One at a time, 8 crystals of space group Imma that contain sulfur are calculated with MACE-MPA-0 in MACE until one shows a bulk modulus of 31.7 GPa, within 2.0 GPa.

For each candidate, earlier calculations give the volume per atom shown in the table.

```
candidate	volume per atom (Å³)
HfSnS4	23.937
Ca3GeS	28.759
LiTaGaS4	19.803
ZrSnS4	24.258
TiSnS4	22.179
WSnS4	22.194
ScInFeS4	21.283
MnCoNiS4	15.309
```

For crystals of space group Imma that contain sulfur, earlier results indicate that the bulk modulus is mostly lower where the volume per atom is larger. The search uses this as a guide. For ScInFeS4, the first candidate, the result is 77.2 GPa. With the result above the target, ZrSnS4 is chosen for its larger volume per atom of 24.258 Å³. It gives 39.6 GPa. Since the result is too high, the next candidate has a larger volume per atom. This is Ca3GeS, at 28.759 Å³, and it gives 32.0 GPa. Since this is within the tolerance of the target value, this crystal is the one that was looked for, found after three runs.